The task is to find the pressure that gives K2MgCrF6 (I4/mmm) a mean nearest-neighbour distance of 2.110 Å, to within 0.003 Å. The mean nearest-neighbour distance is calculated with PBE in CP2K. Only the settings 0, 2.5, 5 and 10 GPa can be computed.

The search starts at 0 GPa, where the value is 2.169 Å. At this stage the value is too high. Because pressure usually brings the atoms closer together, the search moves to 5 GPa. The result is 2.140 Å. A linear estimate from the last two runs puts the target near 10.2 GPa. We run at 10 GPa, the closest available setting, and obtain 2.111 Å. The result falls within the tolerance around the target. The search is complete after three runs.

The complete sequence of runs is given in the table that follows. Each row corresponds to one run, in chronological order.

```
pressure (GPa)  mean nearest-neighbour distance (Å)
0                                             2.169
5                                             2.140
10                                            2.111
```